The target was a band gap of 1.764 eV, with a tolerance of 0.070 eV, and the candidates were 9 crystals that contain titanium. Each run used PBE in VASP 6.6.1 and covered a single candidate.

The table below lists the mean nearest-neighbour distance of each candidate, taken from earlier calculations.

| candidate | structure | mean nearest-neighbour distance (Å) |
|---|---|---|
| Ca2TiSiO6 | P4/mmm | 1.98 |
| TiSi3O8 | C2/m | 1.80 |
| TiCo2SnO6 | R3 | 1.98 |
| Ti2N2O | Cc | 1.89 |
| Zr2HfTiSe8 | P-42m | 2.60 |
| TiTaAl9Ni | Fmm2 | 2.69 |
| ZrTi2RuO8 | Immm | 1.99 |
| LaTiPt2 | Heusler | 2.99 |
| TiAl6W | C2/m | 2.70 |

The choice was guided by earlier results for crystals that contain titanium: among them, a larger mean nearest-neighbour distance mostly came with a smaller band gap.

The search started with LaTiPt2. Its band gap was 0.000 eV. Since the value was below the target, the search moved to a smaller mean nearest-neighbour distance with ZrTi2RuO8, at 1.99 Å, which gave 0.000 eV. The value lay below the target, so the search moved to a smaller mean nearest-neighbour distance. For TiSi3O8, with 1.80 Å, the calculation gave 1.728 eV. This crystal fell within the tolerance, so the search was complete after three runs.